At what biaxial strain in the (001) plane does the volume per atom of Ba3Al2Si2 (Immm) reach 30.502 Å³, within 0.040 Å³? Calculations with PET-OMAD-S in UPET 0.3.1 answer this. Runs are possible only at -1, -0.5, 0, +0.5 and +1 %.

Start at 0 %. This gives 30.211 Å³. The value so far is too low. Since stretching a crystal usually gives it more volume, the next setting is +1 %. It gives 30.615 Å³. The linear estimate from the last two runs is about +0.72 %. We take +0.5 %, the nearest available, and obtain 30.421 Å³. Between +0.5 % and +1 % there is no further setting to try. Their results enclose 30.502 Å³ but lie outside the tolerance. +0.5 % comes closest, with 30.421 Å³. Interpolating gives roughly +0.71 %.